# Adjustment of biaxial strain in the (001) plane to reach a prescribed volume per atom for Re2MoSe4 (P1)

For Re2MoSe4 (P1), the biaxial strain in the (001) plane giving a volume per atom of 20.6 Å³ within 0.1 Å³ is located with PET-OMat-S+D3(BJ) calculations in UPET. The settings available for runs are limited to -1.6, -0.8, 0, +0.8 and +1.6 %.

The first run, at -1.6 %, gives 20.0 Å³. It is known that stretching a crystal usually gives it more volume. With the current value too low, -0.8 % was therefore chosen next, and 20.3 Å³ was obtained. From a straight line through the last two results, the target is expected at about 0.00 %. The run at 0 %, the nearest possible, gives 20.6 Å³. The target of 20.6 Å³ is thus met within the tolerance, and the search is concluded after three runs.